## Search of crystals of space group I-4m2 for a given maximum zone-centre phonon frequency without LO shift

Which of 9 crystals of space group I-4m2 has a maximum zone-centre phonon frequency without LO shift of 615.20 cm⁻¹, within 10.00 cm⁻¹? Candidates are calculated one by one with PET-OMat-S in UPET.

Earlier calculations supply volume per atom for all candidates, listed below.

| candidate | volume per atom (Å³) |
|---|---|
| Hg5Te2S3 | 30.714 |
| GeSn2 | 32.255 |
| Ga2GeTe2Se2 | 25.813 |
| Ga2InBi3 | 35.986 |
| Al2Ga2InP5 | 21.904 |
| Mg5Se3S2 | 25.356 |
| Ga2InN3 | 13.102 |
| Mg2VBiN4 | 11.547 |
| ScGaGeSe4 | 23.270 |

Guide for the selection: in earlier results for crystals of space group I-4m2, volumes per atom and maximum zone-centre phonon frequencies without LO shift mostly move in opposite directions.

The first crystal calculated is Al2Ga2InP5, with a maximum zone-centre phonon frequency without LO shift of 442.77 cm⁻¹. Result too low. Next candidate Ga2InN3, volume per atom 13.102 Å³, smaller than before. Result 618.18 cm⁻¹. Target met. This crystal ends the search after two runs.